The aim here is to find the biaxial strain in the (0001) plane at which the strain normal to the plane of GaAlN2 (P3m1) equals -1.4 % to within 0.1 %. The calculations use PET-OMat-S as implemented in UPET 0.3.1. Calculations are available only at -3, -1.5, +1.5 and +3 %.

At +1.5 %, the starting point, the value is -0.7 %. So far the value is too high. It is known that a crystal that is stretched in a plane usually gets thinner across it. The next run accordingly used +3 % and obtained -1.4 %. With this result inside the tolerance, the search is complete.